The question is which pressure brings the mean nearest-neighbour distance of Co2NiRuSi8 (Cm) to 2.2647 Å, within 0.0020 Å. It is answered by PET-OMAD-S calculations carried out with UPET 0.3.1. Runs are available at 0, 4, 8 and 12 GPa and at no intermediate or further settings.

Starting at 0 GPa, the calculated value is 2.3120 Å. Because pressure usually brings the atoms closer together, a value that is too high indicates which side to search. The next setting was 8 GPa, and the result was 2.2793 Å. From the last two runs, a linear estimate gives roughly 11.6 GPa. The next run is therefore at 12 GPa, the nearest possible setting, and gives 2.2652 Å. The result is within the tolerance, which ends the search. In total, three runs were needed.